Finding the biaxial strain in the (110) plane that gives LaCo2P2 (I4/mmm) a target volume per atom

Using VASP 6.6.1 at the PBEsol level, we searched for the biaxial strain in the (110) plane giving LaCo2P2 (I4/mmm) a volume per atom of 16.0 Å³, within 0.1 Å³. Only 0, +1, +2 and +3 % can be used as settings for the runs.

We started at +2 %, which gives 15.7 Å³.
The value so far is too low. Since stretching a crystal usually gives it more volume, the next run uses +3 %, which gives 16.0 Å³.
This is close enough to 16.0 Å³, and the search ends after two runs.